The target is an electron affinity of 3.06 eV, within 0.04 eV, and the candidates are 8 films that contain tellurium. Calculations with HSE06@PBE in GPAW are run for one of them at a time. The crystal structures were relaxed beforehand with PBEsol. The table below gives the band gap of the candidates, as found in earlier calculations.

| candidate | crystal structure | film | band gap (eV) |
|---|---|---|---|
| Mg3Te2S(11-20) | P3m1 | 6.5 Å | 3.18 |
| ZnBeTeS(010) | Cm | 5.8 Å | 2.46 |
| Ge2SnTe3(010) | Cm | 8.5 Å | 0.93 |
| Zn2CdTe3(100) | I-4m2 | 11.0 Å | 2.30 |
| TeSe5(100) | C2 | 21.1 Å | 0.90 |
| Sn2TeSe(11-20) | R-3m | 8.7 Å | 0.90 |
| MgZn2Te3(11-20) | P3m1 | 4.4 Å | 3.33 |
| Ge4Te2SeS(010) | Cm | 10.0 Å | 0.99 |

We are guided by earlier results for films that contain tellurium, in which those with a larger band gap mostly show a smaller electron affinity.

The first candidate is Ge4Te2SeS(010), and its electron affinity comes out as 3.92 eV. Since the value is too high, we pick a candidate with a larger band gap. That is ZnBeTeS(010), at 2.46 eV, which yields 3.77 eV. Too high. The next candidate, MgZn2Te3(11-20), has a larger band gap of 3.33 eV and gives 2.72 eV. A straight line through the last two results puts the target at a band gap of about 3.05 eV. Of the remaining candidates, Mg3Te2S(11-20) comes nearest (3.18 eV), and it gives 2.97 eV. Here the search comes to an end, and without a result. What the computations and the guiding rule tell us is that the band gap of the wanted crystal lies between 2.46 eV and 3.18 eV. None of the candidates still untried sits in that range. For reference, the closest we got was 2.97 eV, for Mg3Te2S(11-20), across four runs in total.